# Finding a target mean nearest-neighbour distance among crystals of space group Amm2

The question is which of 16 crystals of space group Amm2 has a mean nearest-neighbour distance of 2.5402 Å, within 0.0400 Å. We calculate the mean nearest-neighbour distance one candidate at a time with PET-MAD-S 1.6 in UPET 0.3.1. Here is the known mean atomic mass for every candidate.

| candidate | mean atomic mass (u) |
|---|---|
| Al5GaN6 | 24 |
| In3Ag7Au2 | 124 |
| Ga4AsP3 | 56 |
| Zn2Be | 47 |
| La3Ga2InPt3 | 140 |
| Si14GeSn | 37 |
| AlB3Sb2P2 | 46 |
| SrCa2Ti3O9 | 30 |
| Ga3AlAs4 | 67 |
| In3BiAs3P | 101 |
| ScGaB2N4 | 24 |
| MgCd2HgTe4 | 120 |
| Ta2VCN2 | 75 |
| Ga4Sb3As | 90 |
| TaNb5P6 | 69 |
| AlB3P2N2 | 19 |

Among crystals of space group Amm2, those with a higher mean atomic mass mostly have a larger mean nearest-neighbour distance as well, judging by earlier results. That shapes which candidate we try. First up is In3BiAs3P, with a mean nearest-neighbour distance of 2.6573 Å. Since the value is too high, we try Ga4Sb3As, which has a lower mean atomic mass of 90 u. Result: 2.5636 Å. This crystal fits the requirement, which wraps up the search after two runs.